The 13 crystals of space group P4/mmm that contain cobalt considered here are calculated one at a time with MACE-MPA-0 in MACE 0.3.16, until one gives a Debye temperature of 340.59 K within 10.00 K.

For all candidates the mean atomic mass is available in advance:

```
candidate   mean atomic mass (u)
Co2NiIr                       92
Co7Cu                         60
Al2CoRh                       54
CoNiB2                        35
Fe2CoNi4Pd                    64
CoMoSi4                       45
TiTaCo2                       87
Nb2CoIr                      109
CoNi6Sn                       66
Al4CoNi2Pt                    60
Al4CoPt                       60
LaGa5Co                       78
V2MnCo                        54
```

Among crystals of space group P4/mmm that contain cobalt, a higher mean atomic mass has mostly gone with a lower Debye temperature in earlier results, and the choice is guided by this.

The first candidate is V2MnCo, with a Debye temperature of 427.32 K. The value lies above the target, so CoNi6Sn, whose mean atomic mass of 66 u is higher, is calculated next, giving 445.34 K. With CoNi6Sn, the search moves away from the target despite the rule of thumb, indicating that more than the mean atomic mass matters. With the result above the target, LaGa5Co follows, having a mean atomic mass of 78 u, which is higher. Its result is 338.61 K. The result falls within the tolerance of the target, so this is the crystal being sought.